# Pressure as a handle on the change in volume per atom of CaS (rock salt)

We look for the pressure at which CaS (rock salt) has a change in volume per atom of -0.8 %, within 0.1 %, using PBEsol in ABINIT. Keep in mind that runs can be done only at 0.5, 1, 1.5 and 2 GPa.

Our first run is at 2 GPa. It yields -3.0 %. Since the first run already used a setting at the edge of the range and gave too low a value, only one direction is left. The run with 1 GPa gives -1.6 %. A straight line through the last two runs reaches the target at about 0.43 GPa. The nearest available setting is 0.5 GPa, which gives -0.8 %. That is close enough to the target of -0.8 %, and the search stops.